## Search among crystals of space group Pm-3m for a target longitudinal speed of sound

Among 9 crystals of space group Pm-3m, which one has a longitudinal speed of sound of 5.678 km/s, within 0.200 km/s? MACE-MPA-0 calculations in MACE are run for one candidate at a time. The mean nearest-neighbour distance of each candidate is known from earlier calculations. The table lists them.

```
candidate  mean nearest-neighbour distance (Å)
Li4IBr3                                 2.8376
SnPb3Te4                                3.2634
GaFe3C                                  2.0466
Al3InSe4                                2.8025
Li4I3Br                                 2.9683
Sc4C3N                                  2.3266
Ba3GeO                                  2.9218
ZnPb3Se4                                3.0266
Zn3PbTe4                                3.0162
```

For crystals of space group Pm-3m, earlier results indicate that the longitudinal speed of sound is mostly lower where the mean nearest-neighbour distance is larger. The search uses this to decide which candidate to try.

The search starts with SnPb3Te4. The result is 2.969 km/s. This is too low. The next candidate is Al3InSe4, whose mean nearest-neighbour distance is smaller, at 2.8025 Å. It gives 4.138 km/s. A straight line through the last two points meets the target near a mean nearest-neighbour distance of 2.1953 Å. Among those left, Sc4C3N is nearest with 2.3266 Å. Its result is 8.241 km/s. No match found. Going by the results so far and the search rule, the wanted crystal should have a mean nearest-neighbour distance from 2.3266 Å to 2.8025 Å. No untried candidate has a mean nearest-neighbour distance in this range. The closest result was 4.138 km/s, for Al3InSe4.